## Strain along [11-20] under uniaxial stress as a handle on the volume per atom of WMo3S8 (P-6m2)

The task is to find the strain along [11-20] under uniaxial stress that brings the volume per atom of WMo3S8 (P-6m2) to 17.17 Å³, within 0.02 Å³, using PBE+D3(BJ) in GPAW 26.7.0. Here the choice is fixed in advance: a run is possible at -1.5, -0.75, 0, +0.75 and +1.5 % and at no other setting.

Starting with +0.75 %, the result is 17.38 Å³. So far the result is too high. We know that stretching a crystal usually gives it more volume. That points us to -0.75 %, which comes out at 17.21 Å³.

Since the step was in the right direction but too small, -1.5 % is next, and it gives 17.12 Å³. Here the target, 17.17 Å³, is bracketed by -1.5 % and -0.75 %, and there is nothing available in between. Neither result is close enough. -0.75 % comes nearest, at 17.21 Å³. Interpolating linearly, the target would sit at roughly -1.08 %.